Which of 16 crystals of three elements has a density of 7.77 g/cm³, within 0.10 g/cm³? Candidates were calculated one after another with SG4 in VASP 6.6.1. Known values of the mean atomic mass for all candidates are given in the following table.

| candidate | structure | mean atomic mass (u) |
|---|---|---|
| ScIn3C3 | P6_3/mmc | 60.8 |
| Hg2SeS | P-4m2 | 128.1 |
| MgCd4Te5 | R3m | 111.2 |
| Bi5As3Te6 | Pm | 145.4 |
| PtSn3Te8 | P-3m1 | 131.0 |
| Bi2TeO6 | Cmce | 71.3 |
| MgBeC | half-Heusler | 15.1 |
| SrPd2Ge2 | I4/mmm | 89.1 |
| BaSnO3 | cubic perovskite | 60.8 |
| ZnSnTe2 | R-3m | 109.8 |
| SrNi2Ge2 | I4/mmm | 70.1 |
| Cu2SnS3 | Imm2 | 57.0 |
| Mg5ZnTe6 | P-31m | 79.4 |
| ZrSiO4 | I4_1/amd | 30.6 |
| SrAs2O6 | P-31m | 37.1 |
| AlIn3O4 | Amm2 | 54.4 |

Guided by earlier results for crystals of three elements, candidates were chosen on the basis that a higher mean atomic mass mostly goes with a higher density among them. For SrAs2O6, the first candidate, the calculated density is 4.89 g/cm³. Being too low, the value calls for a higher mean atomic mass. For ZnSnTe2, with 109.8 u, the result is 6.99 g/cm³. Following the linear estimate of about 136.8 u for the mean atomic mass, the next candidate was PtSn3Te8 (131.0 u), which yields 7.77 g/cm³. At 7.77 g/cm³, PtSn3Te8 satisfies the condition.